This section searches 11 crystals that contain sodium for a minimum direct gap of 1.097 eV, within 0.100 eV. Each candidate is calculated in turn with PBEsol+D3(BJ) in GPAW. The structures used here come from an earlier relaxation with PBEsol. The mean atomic mass is known for all candidates. The table lists it.

| candidate | structure | mean atomic mass (u) |
|---|---|---|
| NaLaMg4P4 | P2/m | 38.3 |
| Na2HF | P4/mmm | 16.5 |
| NaNO3 | R-3c | 17.0 |
| NaN3 | C2/m | 16.3 |
| Na4HgP2 | R-3m | 50.6 |
| NaLaMg4As4 | P2/m | 55.9 |
| NaNO2 | Imm2 | 17.2 |
| NaLaMg4Bi4 | P2/m | 109.5 |
| RbNaO | P4/nmm | 41.5 |
| NaLiH4N2 | Fdd2 | 7.7 |
| NaLiCu2O2 | Immm | 31.5 |

Within crystals that contain sodium, the minimum direct gap is mostly smaller where the mean atomic mass is higher. This rule from earlier results directs the search.

Candidate 1 is NaLaMg4As4, with a minimum direct gap of 0.834 eV. This is below the target. The next crystal is Na4HgP2, whose mean atomic mass of 50.6 u is lower. It gives 1.081 eV. The result matches the target of 1.097 eV within the tolerance. The search ends with this crystal.